Among 14 films that contain germanium, I looked for one with an ionisation energy of 6.79 eV, within 0.10 eV, calculating one at a time with PBE in Quantum ESPRESSO. The table below collects the band gap of the candidates from earlier calculations.

| candidate | crystal structure | film | band gap (eV) |
|---|---|---|---|
| CdGeN2(11-20) | R3m | 5.0 Å | 0.4 |
| GePbO4(010) | Cmmm | 6.9 Å | 0.4 |
| GeTe(11-20) | – | 13 Å, Ge at the surface | 0.7 |
| ZnGeN2(010) | Pna2_1 | 6.5 Å | 1.5 |
| Cs2GeF6(110) | Fm-3m | 9.7 Å | 5.8 |
| SnGeSiC(11-20) | R3m | 3.8 Å | 0.8 |
| GePb2C(11-20) | R3m | 4.1 Å | 0.5 |
| GeSn(110) | zinc blende | 11.0 Å, H-capped | 0.3 |
| SiGe2C(11-20) | P3m1 | 7.2 Å | 0.2 |
| SiGeO4(010) | P2_12_12 | 4.7 Å | 3.7 |
| GeSnH(110) | – | 9 Å, H-capped, H at the surface | 0.6 |
| Ge2N2O(110) | Imm2 | 8.8 Å | 1.7 |
| Ge2TeS(010) | Cm | 10.1 Å | 0.8 |
| Ge2SnTeSe2(11-20) | P3m1 | 4.2 Å | 1.0 |

To choose, I relied on what earlier results show for films that contain germanium: where the band gap is larger, the ionisation energy is mostly higher too.

Starting with SiGe2C(11-20), I got an ionisation energy of 4.71 eV.

The value was below the target. Going to a larger band gap meant SiGeO4(010), at 3.7 eV, which gave 7.67 eV.

Too high, so I picked Ge2N2O(110), whose band gap of 1.7 eV is smaller. Its result was 6.83 eV.

So the answer is Ge2N2O(110), at 6.83 eV. It took three runs.